The target is a density of 5.39 g/cm³ for SnSeS (P-3m1), within 0.01 g/cm³, and the variable to adjust is the biaxial strain in the (0001) plane. Each run was a calculation with PBE+D3(BJ) in the unnamed plane-wave code. For this part of the report, the only settings that could be modelled were -2.4, -1.6, -0.8 and 0 %.

A first run was made at 0 %, and the result is 5.29 g/cm³. It is known that stretching a crystal usually lowers its density. As the result up to this point was too low, this pointed towards -1.6 %, which gave 5.38 g/cm³. As this falls within the tolerance, no further runs were needed.